The target is a band gap of 1.3 eV, within 0.1 eV, among 15 crystals that contain silicon. Each candidate is calculated in turn with HSE06, using VASP 6.6.1.

The table lists the formation energy for each candidate, known from earlier calculations.

\begin{tabular}{lr}
\hline
candidate & formation energy (eV/atom) \\
\hline
MnCuAgSiTe4 (I-4) & -0.321 \\
SiC3N4 (Pm) & 0.233 \\
CuAgHgSiS4 (I-4) & -0.460 \\
SiGe6O8 (F-43m) & -1.491 \\
Cu2SiS3 (Cmc2\_1) & -0.571 \\
TiSiO4 (I-4m2) & -2.951 \\
SiGeN2O (Cc) & -1.227 \\
CuAgHgSiSe4 (I-4) & -0.392 \\
MgSiP2 (I-42d) & -0.494 \\
ZnSiSbP (I2\_12\_12\_1) & -0.131 \\
ZnSiAs2 (I-42d) & -0.290 \\
Ca2SiGeO6 (Fm-3m) & -2.627 \\
Cd4SiSnO8 (P2/m) & -1.525 \\
CuAgHgSiTe4 (I-4) & -0.219 \\
Si6Ge5C (P31m) & 0.096 \\
\hline
\end{tabular}

Among crystals that contain silicon, a higher formation energy has mostly gone with a smaller band gap in earlier results, and the search uses this to choose. For TiSiO4, the first candidate, the calculation gives 3.7 eV. Since the result exceeds the target, SiGe6O8 follows, its formation energy being higher at -1.491 eV/atom. The result is 3.5 eV. Too high a value calls for a higher formation energy. The candidate Si6Ge5C, with 0.096 eV/atom, is calculated next and gives 0.7 eV. Joining the two latest results by a straight line points to a formation energy of roughly -0.244 eV/atom. CuAgHgSiTe4, with -0.219 eV/atom, is nearest among those left and yields 0.7 eV. With the result too low, Cu2SiS3 is chosen for its lower formation energy of -0.571 eV/atom. It returns 2.5 eV. A straight line through the last two results puts the target at a formation energy of about -0.336 eV/atom. Of the remaining candidates, MnCuAgSiTe4 comes nearest (-0.321 eV/atom) and gives 1.3 eV. The search ends here, since this crystal meets the target of 1.3 eV.